# Finding the biaxial strain in the (001) plane that gives SrCu2O2 (I4_1/amd) a chosen in-plane stress

I tried to determine the biaxial strain in the (001) plane at which SrCu2O2 (I4_1/amd) reaches an in-plane stress of 0.6 GPa, allowing a deviation of 0.1 GPa. All runs were done with PBE in VASP. My calculations are limited to the settings -1.6, -0.8, +0.8 and +1.6 %.

My first run, at -1.6 %, gave -1.4 GPa. Because more stretching needs more tensile stress, and my value was too low, I tried +0.8 % next and obtained 0.6 GPa. That is close enough to the target of 0.6 GPa, and the search ended after two runs.